Among 11 crystals of space group Fddd, we look for a density of 2.359 g/cm³ within 0.300 g/cm³. Candidates are run one after another with PBE in the unnamed plane-wave code.

For guidance, the known mean atomic mass of every candidate is listed here.

| candidate | mean atomic mass (u) |
|---|---|
| TiGe2 | 64.4 |
| TiC2 | 24.0 |
| MoSi2 | 50.7 |
| Ti | 47.9 |
| LiH2 | 3.0 |
| Zr | 91.2 |
| WSi2 | 80.0 |
| CaO | 28.0 |
| Ru2W | 128.7 |
| P | 31.0 |
| TiSi2 | 34.7 |

For crystals of space group Fddd, earlier results mostly pair a higher mean atomic mass with a higher density. Candidates are picked with this in mind. For Ti, the first candidate, the result is 4.605 g/cm³. The value lies above the target. Next is CaO, whose mean atomic mass of 28.0 u is lower, and it gives 1.958 g/cm³. A straight line through the last two results puts the target at a mean atomic mass of about 31.0 u. Of the candidates left, P comes nearest with 31.0 u, and it gives 2.391 g/cm³. With this result, the crystal that was looked for is found after three runs.